### Choosing the biaxial strain in the (110) plane that gives Ba2TiSnO6 (P4/mmm) a wanted strain normal to the plane

For Ba2TiSnO6 (P4/mmm), where does the strain normal to the plane hit 1.6 %, to within 0.2 %, as we vary the biaxial strain in the (110) plane? We find out with PET-OMAD-S in UPET. Now, runs can be done at -3, -1.5, +1.5 and +3 %, but not at any other setting.

Beginning at -3 %, the result is 2.2 %. What we have so far is too high. Physics helps here: a crystal that is stretched in a plane usually gets thinner across it. Following that, the next setting is +1.5 %, and it gives -1.0 %. Drawing a straight line through the last two points puts the target near -2.2 %, so we go to -1.5 %, the closest available setting, and get 1.1 %. What we end up with is a target, 1.6 %, caught between -3 % and -1.5 %, two adjacent settings whose results both miss it by more than the tolerance. Of the two, -1.5 % comes closer, giving 1.1 %, and a linear estimate between them places the target at about -2.2 %.